At which share of Sn replaced by Sb does the volume per atom of Ag3Sn (Pmmn) reach 18.16 Å³, within 0.02 Å³? Calculations with PBEsol in VASP answer this. We can run at 0, 25, 50, 75 and 100 %. No other settings are possible.

We start at 100 %. The result is 18.62 Å³.
The first run at an extreme setting gave a value that was too high. This leaves settings on one side only. We therefore try 75 %. The result is 18.50 Å³.
Drawing a straight line through the last two results gives about 4 %. The nearest setting we can use is 0 %. There the value is 18.15 Å³.
This result meets the target. The search stops after three runs.